For ZnSe (wurtzite), which thickness of a film with (10-10) faces gives a band gap of 1.56 eV, within 0.04 eV? I find out by running LDA calculations in CP2K. For this exercise, runs are possible at 3.4, 6.9, 10.3 and 13.8 Å only.

My first run, at 6.9 Å, gives 1.85 eV. Since the result is too high and one run shows no direction, I add a run at 10.3 Å. It gives 1.68 eV.

The last step went the right way but not far enough, so I go further, to 13.8 Å. This gives 1.58 eV. That is close enough to 1.56 eV, and the search ends.